The aim was to find the biaxial strain in the (001) plane at which the volume per atom of SiGe7 (C2/m) reached 21.33 Å³, within 0.03 Å³. This was answered with LDA calculations in CP2K. The set of settings was fixed in advance at -0.5, 0, +0.5 and +1 %, so runs could be made at these values only.

The first run, at 0 %, gave 21.50 Å³.

The value so far was too high. Since stretching a crystal usually gives it more volume, the next run used −0.5 %, which gave 21.34 Å³. With this the target was reached within the tolerance. The search took two runs in total.